Finding the thickness of a film with (010) faces that gives VCoCu (Imm2) a wanted mean nearest-neighbour distance

Question: at what thickness of a film with (010) faces is the mean nearest-neighbour distance of VCoCu (Imm2) equal to 2.436 Å, within 0.002 Å? Method: r2SCAN+rVV10 calculations with the unnamed code. Only the settings 3.5, 7, 10.5 and 14 Å are available for runs.

The search begins at 3.5 Å, which gives 2.335 Å. The first result, taken at an end of the range, was too low. That leaves settings on one side only, so we go on with 7 Å, which yields 2.407 Å. The result moved toward the target but did not reach it. Going further, to 10.5 Å, gives 2.436 Å. This meets the target within the tolerance, and the search ends.

The runs described above appear below in the same order as they were made.

| thickness (Å) | mean nearest-neighbour distance (Å) |
|---|---|
| 3.5 | 2.335 |
| 7 | 2.407 |
| 10.5 | 2.436 |